**Crystals that contain selenium screened by Fermi velocity**

Goal: a Fermi velocity of 7.84 ×10⁵ m/s, with a tolerance of 0.30 ×10⁵ m/s. Candidates: 14 crystals that contain selenium. Method: LDA in GPAW, one crystal per run. Before these calculations, all structures had been relaxed with PBEsol.

Candidates with their known mean atomic mass:

| candidate | structure | mean atomic mass (u) |
|---|---|---|
| KVSeO | Pmm2 | 46 |
| Fe2SeO | R-3m | 52 |
| KTiSe2 | R3m | 61 |
| MnHgSeS | P3m1 | 92 |
| InSe | CsCl type | 97 |
| PtTeSe | P3m1 | 134 |
| InSe | NiAs type | 97 |
| CrSe | NiAs type | 65 |
| GaAgTeSe | Cm | 96 |
| InSe | rock salt | 97 |
| PtSe | rock salt | 137 |
| CdNiTeSe | R3m | 94 |
| MnZnSe2 | P-6m2 | 70 |
| HgPbSeS | Pmm2 | 130 |

For crystals that contain selenium, a higher mean atomic mass has mostly come with a higher Fermi velocity in earlier results, and the choice uses this. Starting with GaAgTeSe gives 6.89 ×10⁵ m/s. The last result is below the target, so the search moves to a higher mean atomic mass. InSe (CsCl type), with 97 u, gives 7.65 ×10⁵ m/s. With this result, the crystal sought is identified.